## Matching a desired band gap within crystals that contain potassium

A band gap of 3.155 eV, within 0.200 eV, was sought among 13 crystals that contain potassium by calculating one candidate at a time with LDA in GPAW. Relaxation of the crystal structures had been carried out with PBEsol before these calculations.

The candidates are listed below together with their known mean atomic mass.

| candidate | structure | mean atomic mass (u) |
|---|---|---|
| K4ZnP2 | R-3m | 40.53 |
| K2S | antifluorite | 36.75 |
| KMnBi | P4/nmm | 101.01 |
| KN3 | R-3m | 20.28 |
| K4TiCO6 | C2 | 26.02 |
| KCNO | R3m | 20.28 |
| K4BeP2 | R-3m | 32.48 |
| KYSn2O6 | P4/mmm | 46.14 |
| KLaSn2O6 | P4/mmm | 51.14 |
| K2S2ClO4F | Pm | 26.08 |
| KC | I4_1/acd | 25.55 |
| KTiPI | R3m | 61.21 |
| K3Re2Br10O | I4/mmm | 81.55 |

The selection was guided by earlier results for crystals that contain potassium, in which a higher mean atomic mass is mostly accompanied by a smaller band gap. The first candidate is K4ZnP2, whose band gap was calculated as 0.679 eV. As the value fell short of the target, KN3, whose mean atomic mass is lower at 20.28 u, was calculated next and gave 4.012 eV. A straight line through the last two results indicates a mean atomic mass near 25.49 u. Among those left, KC (25.55 u) is nearest and gave 3.066 eV. With this, the sought crystal was found after three runs in total.